Among 12 crystals with the fluorite structure, the aim is to find one with a lattice parameter a of 5.63 Å, within 0.06 Å, by calculating the lattice parameter a with MS2 in GPAW for one candidate after another. Already known for each candidate is the mean atomic mass, given in the following table.

| candidate | mean atomic mass (u) |
|---|---|
| HfO2 | 70.16 |
| AuGe2 | 114.08 |
| CuRu2 | 88.56 |
| TiSi2 | 34.68 |
| LiAl2 | 20.30 |
| CuSn2 | 100.32 |
| TiH2 | 16.63 |
| RuSi2 | 52.41 |
| SnF2 | 52.24 |
| MgH2 | 8.77 |
| HgF2 | 79.53 |
| PbF2 | 81.73 |

Since earlier results for crystals with the fluorite structure show a higher mean atomic mass mostly going with a larger lattice parameter a, the candidates are chosen accordingly.

Calculated first, TiH2 gives 4.40 Å.

With the result below the target, CuRu2 is chosen for its higher mean atomic mass of 88.56 u. It gives 5.59 Å.

Since this is within the tolerance of the target value, this crystal is the one that was looked for, found after two runs.